**Which biaxial strain in the (0001) plane gives TaReTe2S2 (P3m1) the wanted mean nearest-neighbour distance**

Here I determine the biaxial strain in the (0001) plane at which TaReTe2S2 (P3m1) reaches a mean nearest-neighbour distance of 2.540 Å, within 0.001 Å, by calculation with PBE+D3(BJ) in GPAW. I can only carry out calculations at -1.5, -0.75, 0, +0.75 and +1.5 % and at no other setting.

The first run, at 0 %, gives 2.533 Å. The result is too low. I know that stretching a crystal usually moves its atoms apart, so the next setting is +1.5 %. It gives 2.540 Å. This is within the tolerance, so the search ends here after two runs.